**Adjusting the biaxial strain in the (100) plane to obtain the required maximum zone-centre phonon frequency without LO shift in TaNbP2 (Imm2)**

The question addressed here is which biaxial strain in the (100) plane gives TaNbP2 (Imm2) a maximum zone-centre phonon frequency without LO shift of 387 cm⁻¹, to within 1 cm⁻¹. Runs are carried out with PET-OMat-S+D3(BJ) in UPET. Only the settings 0, +1, +2 and +3 % are available for these runs.

The search begins at 0 %, where the value is 398 cm⁻¹. Next is +2 %, which gives 387 cm⁻¹. It was chosen because the first run, at an extreme of the range, gave a value above the target, so only one side of the range was left to search. The result is within tolerance, which concludes the search.